Which of 14 crystals of space group Fm-3m has a density of 7.451 g/cm³, within 0.400 g/cm³? We calculate the density one candidate at a time with PBEsol in VASP 6.6.1.

The mean atomic mass of each candidate is already known and listed below.

```
candidate,mean atomic mass (u)
CaSiI6,103.7
Sn3Se,108.8
Rb2MoF6,42.3
SnF3,43.9
K2TaCl6,52.4
Cs2SnI6,127.3
K3Li,31.1
AlCu3,54.4
Cs3Bi,151.9
LuAg3,124.6
MgBe3,12.8
Ta3W,181.7
CsRb2MoF6,51.4
Cs2InAgBr6,96.8
```

The choice of the next candidate follows a trend seen in earlier results for crystals of space group Fm-3m: a higher mean atomic mass mostly accompanies a higher density.

Starting with K3Li, we obtain a density of 0.924 g/cm³. Too low: the next candidate needs a higher mean atomic mass. Sn3Se, at 108.8 u, yields 7.391 g/cm³. This is the crystal sought, and the search ends after two runs.